GPAW calculations with PBEsol guide the search. The target is a Fermi velocity of 7.839 ×10⁵ m/s for ZrNbCN (P4/mmm), within 0.010 ×10⁵ m/s. We vary the biaxial strain in the (001) plane. Our data set gives results at -0.5, 0, +0.5 and +1 % only.

The first run, at +1 %, gives 7.761 ×10⁵ m/s.

With the first run placed at the extreme end of the range and its result too low, the search could only move in one direction. +0.5 % was therefore tried next, giving 7.839 ×10⁵ m/s. That is close enough to 7.839 ×10⁵ m/s, and we stop here after two runs.